### Picking one of the crystals of two elements by its effective hole mass

Which of 13 crystals of two elements has an effective hole mass of 0.499 mₑ, within 0.100 mₑ? The effective hole mass is computed one candidate at a time with r2SCAN+D3(BJ) in VASP 6.6.1.

Here are the candidates with their minimum direct gap, taken from earlier calculations:

| candidate | minimum direct gap (eV) |
|---|---|
| AsI3 (R-3) | 2.43 |
| HfS2 (CdI2 type) | 2.24 |
| SnSe2 (CdI2 type) | 1.48 |
| RuO4 (P-43n) | 2.59 |
| AlSe (C2/m) | 2.52 |
| SiS2 (P4_2/nmc) | 2.34 |
| HgTe (P3_221) | 0.94 |
| BiBr3 (P2_1/c) | 3.08 |
| Sb2S3 (Pnma) | 1.59 |
| InTe (P6_3/mmc) | 0.80 |
| HgI (I4/mmm) | 2.19 |
| GaAs (zinc blende) | 1.05 |
| InS (P6_3/mmc) | 1.30 |

For crystals of two elements, previous calculations show minimum direct gap and effective hole mass mostly rising together: a larger minimum direct gap, a larger effective hole mass. The choice follows from that. Starting with SiS2: 0.974 mₑ. Since the value is too high, the next candidate is HgI, whose minimum direct gap is smaller (2.19 eV). Result: 0.587 mₑ. It matches 0.499 mₑ, which ends the search after two runs.